**Finding the biaxial strain in the (0001) plane that gives GeO2 (P3_121) a chosen volume per atom**

At what biaxial strain in the (0001) plane is the volume per atom of GeO2 (P3_121) equal to 13.93 Å³, within 0.06 Å³? PBEsol calculations in the unnamed code give the answer. The search is limited to -3, -1.5, 0, +1.5 and +3 %, as runs at other settings are not possible.

Starting at 0 % gives 13.64 Å³. +3 % comes next, because stretching a crystal usually gives it more volume and the value so far is too low. It gives 14.27 Å³. A straight line through the last two runs reaches the target at about +1.4 %. The nearest available setting is +1.5 %, which gives 13.95 Å³. Close enough to the target. Search finished after three runs.